# Selection among crystals that contain indium by effective electron mass

Among 14 crystals that contain indium, we seek one with an effective electron mass of 0.360 mₑ within 0.010 mₑ. The effective electron mass is calculated for one candidate at a time with r2SCAN in the unnamed code. Earlier calculations provide the band gap for every candidate, as summarised in the following table.

| candidate | structure | band gap (eV) |
|---|---|---|
| AlGaIn4As4P2 | P1 | 0.8 |
| AlGaIn2S6 | P-6m2 | 0.8 |
| Zn2GaIn3O8 | R-3m | 2.1 |
| Ba3In2O6 | I4/mmm | 1.4 |
| Ga3In2AsN4 | P1 | 0.6 |
| Zn3In3AsP2Te3 | Cm | 0.8 |
| Al3Ga2InAs5P | Cm | 1.2 |
| AlInAs2 | I-42d | 1.3 |
| In3As2P | Pmm2 | 0.4 |
| Ga7InAs8 | Pm | 0.7 |
| LiInSeS | I2_12_12_1 | 2.4 |
| AlGa2InO6 | R3 | 3.4 |
| Cs2InAgBr3Cl3 | Cmcm | 0.6 |
| La2Sc2Ga2InN7 | Imm2 | 0.8 |

As earlier results for crystals that contain indium show, candidates whose band gap is larger usually have an effective electron mass that is larger as well. The search is steered by this trend. The initial candidate, AlGaIn2S6, returns an effective electron mass of 0.148 mₑ. With the result too low, Ba3In2O6 is selected for its larger band gap (1.4 eV). Its calculated value is 0.359 mₑ. With this result, the desired crystal has been found after two runs in total.